Among 9 films that contain aluminium, a crystal with a work function of 4.49 eV is sought, with a tolerance of 0.03 eV. Each candidate is calculated in turn, using PBEsol in SIESTA. Earlier calculations give the mean nearest-neighbour distance of every candidate. These values are collected in the table below.

| candidate | crystal structure | film | mean nearest-neighbour distance (Å) |
|---|---|---|---|
| AlCo2Si2(0001) | P-3m1 | 13.9 Å | 2.3037 |
| Al5CoNi4(110) | P4/mmm | 8.0 Å | 2.4264 |
| Al3Cu5Sn2(110) | – | 10 Å, Sn at the surface | 2.5671 |
| Ti2AlCu3(11-20) | – | 8 Å, Al at the surface | 2.4628 |
| Al2In(10-10) | CdI2 type | 10.6 Å | 2.8379 |
| Al3Ni(11-20) | R-3m | 7.2 Å | 2.4833 |
| Al2Ni3Cu3Sn(110) | – | 12 Å, Sn at the surface | 2.4316 |
| Ta2Al3Cu3(100) | – | 8 Å, Cu at the surface | 2.5919 |
| AlCuAg(100) | I4mm | 7.8 Å | 2.5714 |

Earlier results for films that contain aluminium point to a relation between mean nearest-neighbour distance and work function. A larger mean nearest-neighbour distance mostly comes with a smaller work function. The search is guided by this relation. AlCo2Si2(0001) is calculated first. The result is 4.89 eV. Since the result lies above the target, a crystal with a larger mean nearest-neighbour distance is taken next: Al3Ni(11-20), at 2.4833 Å, which gives 4.05 eV. A straight line through the last two points indicates a mean nearest-neighbour distance of about 2.3892 Å, and Al5CoNi4(110), whose mean nearest-neighbour distance of 2.4264 Å is the nearest among the rest, returns 4.65 eV. A straight line through the last two results puts the target at a mean nearest-neighbour distance of about 2.4416 Å. Of the crystals left, Al2Ni3Cu3Sn(110) comes nearest (2.4316 Å) and gives 4.20 eV. The search closes here without a result. The rule that guided it, applied to the values obtained, calls for a mean nearest-neighbour distance from 2.4264 Å to 2.4316 Å. No untried candidate lies in that range. Of the crystals computed, Al5CoNi4(110) came closest, with 4.65 eV.